The aim of this part is to find the biaxial strain in the (0001) plane at which the Fermi velocity of Ag (hcp) reaches 13.45 ×10⁵ m/s, to within 0.03 ×10⁵ m/s, using PBEsol calculations in FLEUR. The crystal structures used here had already been relaxed with PBE before these calculations were carried out. Only the settings -3.6, -2.4, -1.2 and 0 % were available for the runs.

A first run was made at 0 % and gave 13.07 ×10⁵ m/s. A value below the target was obtained in the first run, which used a setting at one end of the range. The search is therefore continued on the one remaining side, with -1.2 %. The result is 13.24 ×10⁵ m/s.

A straight line through the last two runs reaches the target at about -2.7 %, so the next run was made at the nearest available setting, -2.4 %, which gives 13.43 ×10⁵ m/s. As this falls within the allowed deviation from 13.45 ×10⁵ m/s, the search stopped here, having taken three runs in total.